The search covers 9 crystals of space group I4mm. Target: a formation energy of -0.417 eV/atom, tolerance 0.100 eV/atom. Each candidate is calculated separately with MACE-MPA-0 in MACE 0.3.16. Mean nearest-neighbour distance for each candidate, from earlier calculations:

```
candidate  mean nearest-neighbour distance (Å)
BaCaHf2O6                                 2.18
Sr3ZrHfO7                                 2.21
BaMgIrO4                                  2.08
YScAlN3                                   2.09
YScGaN3                                   2.13
BaNi2BiAs                                 2.65
LaInRh2Pb                                 2.80
CaLaGaO4                                  2.09
TiTaCu2Ag                                 2.71
```

Guide for crystals of space group I4mm: a larger mean nearest-neighbour distance mostly means a higher formation energy, according to earlier results.

Starting with BaMgIrO4, the calculated formation energy is -1.664 eV/atom. To raise the value, a crystal with a larger mean nearest-neighbour distance is taken: Sr3ZrHfO7, at 2.21 Å. Its result is -3.347 eV/atom. The rule of thumb fails for Sr3ZrHfO7, whose result moved away from the target. The mean nearest-neighbour distance is not the sole influence. Further candidates follow. Since the value falls short of the target, LaInRh2Pb is chosen next for its larger mean nearest-neighbour distance of 2.80 Å. Result: -0.417 eV/atom. This crystal satisfies the requirement, so no further candidates are checked. Total: three runs.